The task is to find which of 13 crystals of three elements has a bulk modulus of 135.59 GPa, within 8.00 GPa. Single-candidate runs with MACE-MPA-0 in MACE are used. Table: volume per atom of the candidates, from earlier calculations.

| candidate | volume per atom (Å³) |
|---|---|
| HfWS4 (I-4) | 26.008 |
| HfVN2 (P4/mmm) | 10.483 |
| Hf2VRh (I4_1/amd) | 17.606 |
| GaInSb2 (Pmn2_1) | 32.803 |
| AlCu6Rh (P-6m2) | 12.569 |
| TaWSi2 (Pmc2_1) | 14.662 |
| Ni8PtRu3 (C2/m) | 12.230 |
| ZrIn3N4 (Pm-3m) | 13.141 |
| Zn3WN4 (P2_1) | 12.947 |
| Hf2SeS3 (Imm2) | 24.103 |
| NbAl2Co (I-4m2) | 14.730 |
| ZnNiRu2 (P4/mmm) | 13.062 |
| Ru4Si3Sn (R3) | 14.405 |

The selection uses a trend seen in earlier results for crystals of three elements: a larger volume per atom mostly comes with a lower bulk modulus.

Starting with Ru4Si3Sn gives 163.47 GPa.

The value is above the target. The next candidate, Hf2VRh, has a larger volume per atom (17.606 Å³) and gives 133.79 GPa.

This is within the tolerance of the target, so this crystal is the one sought.